This section looks for the biaxial strain in the (0001) plane at which the Fermi velocity of TiTaN2 (P3m1) is 2.979 ×10⁵ m/s, within 0.020 ×10⁵ m/s. All runs use r2SCAN in VASP 6.6.1. The accessible settings are limited to 0, +0.8, +1.6 and +2.4 %, and no intermediate values can be run.

A first run at 0 % yields 2.776 ×10⁵ m/s. With the first run at the end of the available range and its result too low, all remaining candidates lie on one side. +1.6 % is tried next and gives 2.966 ×10⁵ m/s. Here the result falls within the tolerance, which concludes the search.